Adjusting pressure to reach a target band gap in Cu2O (Pn-3m)

At which pressure does Cu2O (Pn-3m) have a band gap of 0.965 eV, to within 0.010 eV? Calculations with rSCAN in GPAW 26.7.0 are used to answer this. As input, the calculations used structures previously relaxed with r2SCAN. The available settings are 0, 4, 8, 12 and 16 GPa, and runs at settings in between are not possible.

The search begins at 0 GPa, which gives 0.763 eV. Too low at the extreme setting means the remaining settings are all on one side. The next run uses 4 GPa and returns 0.832 eV. From the last two runs, a straight line puts the target at about 11.7 GPa. Closest to that is 12 GPa, with a result of 0.961 eV. That is close enough to 0.965 eV, and the search stops after three runs.

The table below lists every run described above, in the order in which it was made.

| pressure (GPa) | band gap (eV) |
|---|---|
| 0 | 0.763 |
| 4 | 0.832 |
| 12 | 0.961 |